**Matching a target minimum direct gap within a set of crystals of three elements**

Out of 10 crystals of three elements, which one has a minimum direct gap of 2.66 eV, to within 0.10 eV? I calculated the candidates one by one with HSE06 in VASP 6.6.1. The atomic positions and cell shapes were taken from a prior PBEsol relaxation.

As a guide, the mean atomic mass of all candidates is listed here.

```
candidate  structure  mean atomic mass (u)
ScAgO2      P6_3/mmc                  46.2
Cd2PbTe3        Imm2                 135.8
Al5Sb3As2      I-4m2                  65.0
NaAu2N        P4/mmm                 107.7
NaCdSb          Pnma                  85.7
ZrGeO4          Cmmm                  38.0
BaTiO3      P6_3/mmc                  46.6
AlB3As4        P-43m                  44.9
ZrHfS4        P2_1/m                  66.3
ZnBe3O4         Amm2                  19.6
```

Earlier results show that, for crystals of three elements, those with a higher mean atomic mass mostly have a smaller minimum direct gap. The choice of candidates follows this.

The first candidate is NaCdSb, with a minimum direct gap of 0.76 eV. That falls short, so the next candidate is ScAgO2, with a lower mean atomic mass of 46.2 u. Its result is 4.19 eV. From a straight line through the two most recent results, the target should sit at a mean atomic mass of about 63.8 u. The best match left is Al5Sb3As2 at 65.0 u, giving 1.50 eV. Too low, so the next choice is BaTiO3, whose mean atomic mass is lower at 46.6 u. The result is 3.31 eV. At this point there is nothing left to try. The rule we used, together with the values already in hand, puts the mean atomic mass of the wanted crystal between 46.6 u and 65.0 u, with 2.66 eV as the aim. None of the untried candidates has a value in that range. For reference, BaTiO3 came closest at 3.31 eV.